This section identifies a crystal among 10 crystals that contain aluminium whose maximum zone-centre phonon frequency without LO shift equals 676 cm⁻¹ within 20 cm⁻¹. Each candidate is calculated in turn with PET-OMat-S in UPET 0.3.1.

All candidates come with a known mean atomic mass, given in the following table.

| candidate | structure | mean atomic mass (u) |
|---|---|---|
| Al8Ge3C3 | C2/m | 34 |
| Al3CuPtRh3 | P4mm | 81 |
| Ti6AlGaC2 | P4/mmm | 41 |
| Ba2VAlO6 | Pmm2 | 45 |
| AlCoAgPt | F-43m | 97 |
| AlAs | zinc blende | 51 |
| Hf3Ti3Al6C10 | P-3m1 | 44 |
| Al8Co3Ni4Rh | P4/mmm | 46 |
| YScAlN3 | Cmmm | 34 |
| ScAl2Ga3N6 | Cm | 33 |

The choice of candidates follows a trend seen in earlier results for crystals that contain aluminium. In these, a higher mean atomic mass usually comes with a lower maximum zone-centre phonon frequency without LO shift. For ScAl2Ga3N6, the first candidate, the calculation gives 738 cm⁻¹. A higher mean atomic mass should lower the result, so we calculate Ti6AlGaC2, with 41 u, and find 702 cm⁻¹. A linear estimate from the last two results places the target near a mean atomic mass of 47 u. The nearest remaining candidate, Al8Co3Ni4Rh with 46 u, yields 373 cm⁻¹. A straight line through the last two results puts the target at a mean atomic mass of about 41 u. Of the remaining candidates, Hf3Ti3Al6C10 comes closest (44 u) and gives 841 cm⁻¹. The result lies above the target, which points to Ba2VAlO6 with its higher mean atomic mass of 45 u. It yields 685 cm⁻¹. This crystal fulfils the criterion, which concludes the search.